Effective hole mass as a selection criterion within crystals of three elements

The aim is to find, among 13 crystals of three elements, a crystal whose effective hole mass is 2.3 mₑ to within 0.1 mₑ. The effective hole mass was computed with PBEsol in CP2K 2026.2, one candidate at a time. The geometries entering these calculations come from a prior relaxation with LDA.

From earlier calculations, the band gap of each candidate is known. We list these values here.

| candidate | structure | band gap (eV) |
|---|---|---|
| SiGeO4 | P2_1 | 4.2 |
| ZrGeO4 | Pmmn | 1.4 |
| Al3Sb2As | Imm2 | 0.9 |
| ScAlO3 | C2/m | 4.0 |
| Ta3SbO10 | Pmm2 | 1.3 |
| AlGaO3 | C2/m | 3.3 |
| MgZn2S3 | Cc | 2.5 |
| MgZnSe2 | P6_3mc | 1.6 |
| Ba3Sn2As4 | P2_1/c | 0.6 |
| ScNbO4 | P-4m2 | 1.8 |
| Si2GeN4 | Pm | 3.9 |
| Ta3NbO10 | Pm | 1.9 |
| Ge5Te4S | Cm | 0.3 |

The choice is guided by earlier results for crystals of three elements: those with a larger band gap mostly also have a larger effective hole mass.

A first calculation for Ba3Sn2As4 gives 1.1 mₑ.

This is too low, so the next candidate should have a larger band gap. We chose Ta3NbO10, with a band gap of 1.9 eV, which gives 1.9 mₑ.

Fitting a straight line to the last two results gives a band gap of about 2.5 eV for the target. The next candidate is MgZn2S3 (2.5 eV), the nearest one remaining, which gives 0.4 mₑ.

For MgZn2S3, the value moved away from the target instead of toward it. Clearly the band gap is not the only factor, but the search goes on. Since the result is too low, we moved to a larger band gap and calculated SiGeO4 (4.2 eV), obtaining 2.4 mₑ.

With this result, the crystal is identified after four runs.